## Selecting from crystals of space group P-3m1 that contain platinum by density of states near the Fermi level

We have 10 crystals of space group P-3m1 that contain platinum and want one with a density of states near the Fermi level of 0.245 states/eV per atom, within 0.050 states/eV per atom. The density of states near the Fermi level is calculated for one candidate at a time, with r2SCAN using VASP 6.6.1. The crystal structures were relaxed beforehand with PBEsol, a different method from the one used for these values.

The table below gives the known mean atomic mass of each candidate.

```
candidate,mean atomic mass (u)
Ag5Pt,122.4
Cu5Pt,85.5
Co2PtSi6,53.5
Ni2Pt3,140.5
PdPtTe2,139.2
Fe5Pt,79.1
PtRu2,132.4
Fe3Co2Pt,80.1
PtIr,193.7
CuPtSn2,124.0
```

The choice is guided by earlier results for crystals of space group P-3m1 that contain platinum. In these, a higher mean atomic mass mostly comes with a higher density of states near the Fermi level.

The first candidate is PdPtTe2, with a density of states near the Fermi level of 0.489 states/eV per atom. Too high. Ag5Pt, with a lower mean atomic mass of 122.4 u, comes next. It yields 0.280 states/eV per atom. That is close enough to 0.245 states/eV per atom, and the search ends with this crystal.